Setting the density of states near the Fermi level of GeSnCS (R3m) by varying the pressure

The density of states near the Fermi level of GeSnCS (R3m) depends on the pressure. Runs with PBEsol in VASP 6.6.1 are used to find where it comes to 0.255 states/eV per atom, within 0.008 states/eV per atom. Runs can only be done at 0, 4, 8 and 16 GPa. Nothing in between is available.

At 0 GPa, the first calculation yields 0.275 states/eV per atom. With the first run at an extreme setting giving too high a value, there was only one way to go, and 4 GPa was run next, giving 0.233 states/eV per atom. Neither 0 GPa nor 4 GPa, adjacent among the available settings, gives a result within the tolerance, although their results enclose 0.255 states/eV per atom. The closer of the two is 0 GPa with 0.275 states/eV per atom. A linear estimate places the crossing at about 1.9 GPa.